The task was to find, among 11 crystals that contain germanium, one whose Fermi velocity was 2.721 ×10⁵ m/s within 0.200 ×10⁵ m/s. Candidates were calculated one at a time with PBEsol in GPAW. The mean nearest-neighbour distance of each candidate was known from earlier calculations:

```
candidate  structure  mean nearest-neighbour distance (Å)
TiVGe2          Cmmm                                2.541
TiGe       rock salt                                2.563
GeSnPb2        P-4m2                                2.791
VGaGeC           R3m                                2.024
ZnCd2Ge        F-43m                                2.921
Ta2GeC          R-3m                                2.324
TiNbGe2         Cmmm                                2.600
Li2CdGe        P-6m2                                2.493
CoNiGe2       P4/mmm                                2.510
MnAgPtGe       F-43m                                2.710
Li2CdGe      Heusler                                2.753
```

In earlier results for crystals that contain germanium, the Fermi velocity was mostly higher when the mean nearest-neighbour distance was larger. The candidates were chosen with this in mind.

1. First, CoNiGe2 was calculated and gave 3.785 ×10⁵ m/s.
2. Since the result was too high, we chose Ta2GeC, with a smaller mean nearest-neighbour distance of 2.324 Å. It gave 5.733 ×10⁵ m/s.
3. The result for Ta2GeC moved away from the target, against the rule of thumb, so the mean nearest-neighbour distance was not all that counted. The search went on. To bring the value down, we picked VGaGeC, with a smaller mean nearest-neighbour distance of 2.024 Å, and obtained 2.729 ×10⁵ m/s.

It met the target of 2.721 ×10⁵ m/s, so no further crystals were examined.